This search addresses the biaxial strain in the (110) plane at which Al5As2P3 (I-4m2) attains a minimum direct gap of 1.88 eV (tolerance 0.01 eV), using VASP at the rSCAN level. The accessible settings were limited to -2.25, -1.5, -0.75 and 0 %, and no intermediate values were considered.

The search is started at −1.5 %, where 1.77 eV is obtained. This falls short of the target, and with only one run available the direction of change is unknown. A run at −2.25 % gives 1.71 eV.

A linear estimate from the last two runs places the target near −0.13 %, so the closest available setting, 0 %, is used next and yields 1.88 eV. The tolerance is therefore satisfied, and the search was completed after three runs.